The search ran over 13 crystals that contain barium, looking for a volume per atom of 46.14 Å³ within 0.80 Å³. Candidates were calculated one after another with PBE in VASP.

What we knew going in was the mean atomic mass of each candidate, shown below.

```
candidate           mean atomic mass (u)
BaMnPb2 (I4/mmm)                     152
BaCd2BiSb (P3m1)                     139
Ba2Bi (I4/mmm)                       161
Ba2RuSnO6 (C2/m)                      59
Ba2CaCr10Cd (Immm)                    68
BaTiTe2H2 (Pmm2)                      74
Ba2Co3P4 (Ibam)                       64
Ba2NbFeO6 (Amm2)                      52
BaYO3 (Imma)                          55
BaNi8P4 (I4/m)                        56
BaAu4Bi2 (R-3m)                      192
BaTiF6 (R-3)                          37
Ba4Sn3PbS8 (P1)                       86
```

For crystals that contain barium, earlier results suggested that when the mean atomic mass was higher, the volume per atom was mostly larger too. That steered the choice.

Our first calculation was for Ba2RuSnO6 and gave a volume per atom of 14.35 Å³. Since the result was below the target, we moved to a higher mean atomic mass and took Ba2Bi (161 u), which gave 46.45 Å³. So this was the crystal we had been looking for.